To find the pressure at which HfTi3O8 (C222) had a lattice parameter c of 5.371 Å, within 0.002 Å, a series of PBEsol calculations was run in Quantum ESPRESSO. Runs could be performed only at 0, 4, 8, 12 and 16 GPa.

Starting at 0 GPa, the first result was 5.407 Å.

At this stage the result was too high. It is known that pressure usually shortens the lattice parameters, so the search moved to 8 GPa. There the value was 5.375 Å.

The result had moved towards the target but fell short, and the next run, at 12 GPa, gave 5.364 Å.

For 8 GPa and 12 GPa, two neighbouring settings, the results enclosed the target of 5.371 Å without either coming within the tolerance. I therefore recorded 8 GPa as the closest, with 5.375 Å. Along a straight line between the two results, the target was reached at about 9.5 GPa.